## A screen of crystals of space group Cm for a target minimum direct gap

Among 13 crystals of space group Cm, one with a minimum direct gap of 0.8 eV is sought. The tolerance is 0.1 eV. Calculations run one by one with GPAW and HSE06@PBE. Relaxation of the structures was done separately, with LDA.

The following table lists each candidate with its mean atomic mass.

```
candidate      mean atomic mass (u)
AlGa2InSb4                     96.0
Ge5Te4S                        90.6
Ge4SN4O                        39.5
Cs2Zn2Sb2SeS5                  73.3
Cd3PbSe4                      107.5
Al3GaSbAs3                     62.1
Ga2Cd3SiO8                     45.2
MgZnO2                         30.4
Cs2Hg2Sb2SeS5                  95.8
AlGa4As5                       68.0
AlGa3Sb4                       90.4
Cs2Cd2Sb2SeS5                  81.1
SiGeN2O                        28.9
```

The choice of candidate follows a rule for crystals of space group Cm. In earlier results, a higher mean atomic mass mostly came with a smaller minimum direct gap.

The calculation for Al3GaSbAs3 comes first. Its minimum direct gap is 1.7 eV.

This is above the target. The next candidate should have a higher mean atomic mass. The choice is Cs2Zn2Sb2SeS5 (73.3 u), which gives 1.7 eV.

The value is too high. The search moves to a higher mean atomic mass. For AlGa3Sb4, with 90.4 u, the result is 0.8 eV.

This crystal is the one that was looked for.